The question here is which of 9 boron-doped crystals that contain nitrogen has a change in volume per atom of 0.98 %, to within 0.04 %. We calculate the change in volume per atom for one candidate at a time with SevenNet-l3i5 in SevenNet.

Earlier calculations provide the distance to the site's neighbours for every candidate, shown here.

| candidate | crystal structure | defect | mean distance to neighbours (Å) |
|---|---|---|---|
| TaNb2CN2 | C2 | B-doped, +2.4% biaxial strain in the (100) plane, cell of 24 atoms | 2.301 |
| ZrHf2CN | R3m | B-doped, cell of 35 atoms | 2.349 |
| Zr2CN | Pmmm | B-doped, +3% biaxial strain in the (100) plane, cell of 32 atoms | 2.376 |
| Si3Sn3N8 | Pm | B-doped, cell of 28 atoms | 1.645 |
| Zr3CN2 | I4/mmm | B-doped, cell of 30 atoms | 2.357 |
| TiN | I4/mmm | B-doped, −1% biaxial strain in the (001) plane, cell of 32 atoms | 2.127 |
| Ti2CN | R-3m | B-doped, cell of 28 atoms | 2.184 |
| Nb2CN | Amm2 | B-doped, cell of 24 atoms | 2.270 |
| HfNbCN | R3m | B-doped, cell of 28 atoms | 2.310 |

The choice is guided by earlier results for boron-doped crystals that contain nitrogen, in which candidates with a larger distance to the site's neighbours mostly have a larger change in volume per atom.

The search begins with B-doped Ti2CN, giving 0.90 %.

The value falls short of the target, which points to a larger distance to the site's neighbours. The next candidate is B-doped Nb2CN, with 2.270 Å, giving 0.81 %.

With B-doped Nb2CN, the result moves further from the target rather than closer, so the distance to the site's neighbours alone cannot guide the search. We keep going. Since the value is too low, a crystal with a larger distance to the site's neighbours comes next. That is B-doped HfNbCN, at 2.310 Å, and it yields 0.98 %.

That makes this the crystal we were after, and the search is complete.